Which of the crystals that contain aluminium has the wanted density of states near the Fermi level

Which of 13 crystals that contain aluminium has a density of states near the Fermi level of 0.835 states/eV per atom, within 0.050 states/eV per atom? Calculations in GPAW with r2SCAN answer this, one candidate after another. The structures used here were not relaxed with the same method. Their relaxation had been done with LDA. For every candidate, the mean atomic mass is known beforehand. The following table gives it.

| candidate | structure | mean atomic mass (u) |
|---|---|---|
| Al5Co2 | C2/m | 36.1 |
| AlRu | P2_13 | 64.0 |
| TiAlNi2 | Heusler | 48.1 |
| TiAlW2 | Heusler | 110.6 |
| AlGa3PN3 | P3m1 | 38.6 |
| TiAlRu2 | Heusler | 69.2 |
| TiAlMo2 | Heusler | 66.7 |
| ZnAl4Pt | I422 | 61.4 |
| Al3Co | Cu3Au type | 35.0 |
| Al2Ga2AsN3 | Cm | 38.8 |
| La2AlRuO6 | Fm-3m | 50.2 |
| AlCo | CsCl type | 43.0 |
| AlGa3SbN3 | P3m1 | 50.0 |

For crystals that contain aluminium, earlier results link mean atomic mass and density of states near the Fermi level. When the mean atomic mass is higher, the density of states near the Fermi level is mostly higher as well. This guides the search.

1. We start with ZnAl4Pt. The calculation gives 0.331 states/eV per atom.
2. This is below the target. A higher mean atomic mass should help. TiAlRu2 has a mean atomic mass of 69.2 u, and its result is 0.833 states/eV per atom.

The value meets the target of 0.835 states/eV per atom. The search ends with this crystal.